**A target density among crystals that contain hafnium**

Here's a search through 9 crystals that contain hafnium for a density of 11.5 g/cm³ (tolerance 0.3 g/cm³). Each density is an LDA calculation in VASP 6.6.1, done one candidate at a time. The table lists the mean atomic mass of each candidate, which was known beforehand:

```
candidate         structure  mean atomic mass (u)
HfTa                   Cmmm                   180
SrHfO3     cubic perovskite                    63
Hf3TaN4               Pm-3m                    97
Mg3Hf            Cu3Au type                    63
HfN               CsCl type                    96
Hf3N2                  R-3m                   113
HfO2                 rutile                    70
Li2HfN2               P-3m1                    44
HfSi            zinc blende                   103
```

Looking at earlier results for crystals that contain hafnium, those with a higher mean atomic mass tend to have a higher density. I used that to pick candidates. Starting with HfN, the calculated density is 15.2 g/cm³. Since the result is above the target, I picked a crystal with a lower mean atomic mass, SrHfO3 with 63 u, and got 7.8 g/cm³. The linear estimate from the last two results is a mean atomic mass of about 80 u. HfO2 comes closest among those left, with 70 u, and gives 9.7 g/cm³. After three runs, I have to report that the search came up empty. The results and the search rule both point to a mean atomic mass somewhere between 70 u and 96 u, and there's no untried candidate in that interval. HfO2's value of 9.7 g/cm³ was the nearest we got.